# Finding the strain along [1-100] under uniaxial stress that sets the density of GaInN2 (P3m1)

This search determines the strain along [1-100] under uniaxial stress that brings the density of GaInN2 (P3m1) to 6.557 g/cm³ (tolerance 0.004 g/cm³). Each run is a PET-MAD-S 1.6 calculation in UPET 0.3.1. Runs are available only at -1.5, -0.75, 0, +0.75 and +1.5 %.

The first run, at 0 %, gives 6.566 g/cm³.

The result so far is too high. Since stretching a crystal usually lowers its density, the next run uses +0.75 %, which gives 6.546 g/cm³.

No setting meets the target. The neighbours 0 % and +0.75 % bracket 6.557 g/cm³ without either falling within the tolerance. 0 % comes closest, at 6.566 g/cm³, and linear interpolation places the target near +0.34 %.